Calculations with PBEsol in the unnamed code, one candidate at a time, should find which of 14 crystals that contain dysprosium has a net spin moment per atom of 1.60 μB within 0.07 μB. Earlier calculations provide the following values of the mean nearest-neighbour distance for the candidates.

```
candidate,structure,mean nearest-neighbour distance (Å)
DyPt2Si2,P4/nmm,2.5534
DyZnTl,P6_3/mmc,2.8826
DyRh3C,Pm-3m,2.2304
LiDySe2,R-3m,2.8000
DyNi2Si2,I4/mmm,2.4269
LiDy4MnCd2,R-3m,3.0909
DyPtBi,half-Heusler,2.8852
LiDy4Cd2Re,R-3m,2.9834
DyFe2Si2,I4/mmm,2.3996
LaDyNi2C4,Amm2,1.8369
DyCo2Si2,I4/mmm,2.3920
DyAl,CsCl type,3.0795
LiDy4Cd2Fe,R-3m,2.9796
DyNbO4,P2/c,1.9688
```

Among crystals that contain dysprosium, a larger mean nearest-neighbour distance mostly goes with a larger net spin moment per atom, as earlier results show. The search uses this to choose its candidates. Starting with DyRh3C, we find a net spin moment per atom of 0.99 μB. A larger mean nearest-neighbour distance should raise the value, so we try DyPt2Si2 (2.5534 Å) and find 0.94 μB. Against the rule of thumb, DyPt2Si2 takes us further from the target. The mean nearest-neighbour distance does not decide the outcome alone. A larger mean nearest-neighbour distance should raise the value, so we try DyZnTl (2.8826 Å) and find 1.59 μB. So the search ends here, with the crystal it looks for.